### Finding the pressure that gives PdTe2 (CdI2 type) the wanted density

Question for this entry: at which pressure does the density of PdTe2 (CdI2 type) come to 8.65 g/cm³ (within 0.02 g/cm³)? I answer it with PBEsol runs in GPAW. Runs are possible at 0, 1, 2 and 3 GPa and at no other setting.

Run 1 at 1 GPa: 8.55 g/cm³. Result is too low. From physics, pressure raises the density. Next I ran 3 GPa, and it gave 8.77 g/cm³.

Drawing a straight line through the last two points puts the target near 1.9 GPa. At 2 GPa, the nearest available, the result is 8.66 g/cm³. Good enough: the result is within tolerance, and I made three runs in total.

For the record, these are all the runs in the order they were made.

| pressure (GPa) | density (g/cm³) |
|---|---|
| 1 | 8.55 |
| 3 | 8.77 |
| 2 | 8.66 |